To find the pressure giving BaZr2PbO6 (Amm2) a lattice parameter c of 5.815 Å (tolerance 0.008 Å), a series of PBEsol calculations was run in CP2K. Calculations are available only at the following settings: 0, 3, 6, 9 and 12 GPa.

The search starts at 0 GPa, with a result of 5.968 Å. The last value is too high. Because pressure usually shortens the lattice parameters, the search moves to 3 GPa. The result there is 5.923 Å. The linear estimate is 10.2 GPa. The next run is therefore at 9 GPa, and it gives 5.846 Å. A linear estimate from the last two points puts the target near 11.4 GPa. The run at 12 GPa, the closest available setting, gives 5.813 Å. This meets the target of 5.815 Å within the tolerance, and the search stops here.

The following table lists all runs in chronological order.

```
pressure (GPa)  c (Å)
0               5.968
3               5.923
9               5.846
12              5.813
```